The question here is at which thickness of a film with (10-10) faces the electron affinity of InAs (wurtzite) reaches 4.47 eV, within 0.04 eV. Calculations with PBEsol in VASP 6.6.1 answer it. Keep in mind that we can only run the calculations at 3.7, 7.5, 11.2 and 14.9 Å, so the answer has to be one of those settings.

A first run at 11.2 Å gives 4.31 eV.

That lies below the target, and from one run there is no way to know the right direction. So I checked 3.7 Å, and it gives 3.71 eV.

Moving this way made things worse. Going back to the other side, at 14.9 Å, gives 4.46 eV.

This is close enough to the target of 4.47 eV, and the search ends after three runs.